Using AM05 in SIESTA, we determine at which pressure the band gap of LiBS2 (R3m) comes to 0.733 eV, within 0.010 eV. The runs were limited to 0, 2, 4, 6 and 8 GPa, and any answer has to be chosen from among these settings.

A first calculation at 0 GPa yields 0.818 eV. The search began at one boundary of the settings, where the value proved too high. Moving to the only side left, it tries 4 GPa and finds 0.664 eV. A straight line through the last two runs reaches the target at about 2.2 GPa. The nearest available setting is 2 GPa, which gives 0.737 eV. This is within the tolerance, so the search ends here.